# Searching crystals of three elements for a target degree of spin polarisation near the Fermi level

This search covers 14 crystals of three elements. The goal is a degree of spin polarisation near the Fermi level of 85 %, within 3 %. Each candidate is calculated in turn with revPBE in SIESTA 5.4.2.

Earlier calculations give the mean nearest-neighbour distance for every candidate. They are listed here.

| candidate | mean nearest-neighbour distance (Å) |
|---|---|
| HfCo3P2 (P6/mmm) | 2.3669 |
| CuSnF6 (R-3) | 2.0486 |
| VWO4 (Cmmm) | 1.9767 |
| Mn3AlC (Pm-3m) | 2.0751 |
| NbVO4 (Cmmm) | 2.0101 |
| InNi6Sn (P4/mmm) | 2.6645 |
| Hf2TiMo (Heusler) | 2.9385 |
| TaCrC2 (P4/mmm) | 2.1786 |
| Sr2VO4 (I4/mmm) | 2.1317 |
| Co4Si3Ge (Pm) | 2.3123 |
| NbCr3N4 (P4/mmm) | 2.0859 |
| HfAl2Co3 (P6/mmm) | 2.4724 |
| TiTaO4 (Cmmm) | 2.0211 |
| TiCo2Mo (Heusler) | 2.6135 |

Candidates are chosen with one trend in mind. In earlier results for crystals of three elements, those with a larger mean nearest-neighbour distance mostly show a lower degree of spin polarisation near the Fermi level. First, TiCo2Mo is calculated. It gives 44 %. The last result is too low. A smaller mean nearest-neighbour distance should help, so Sr2VO4 (2.1317 Å) is calculated. It gives 86 %. This crystal meets the target. No further candidates were checked.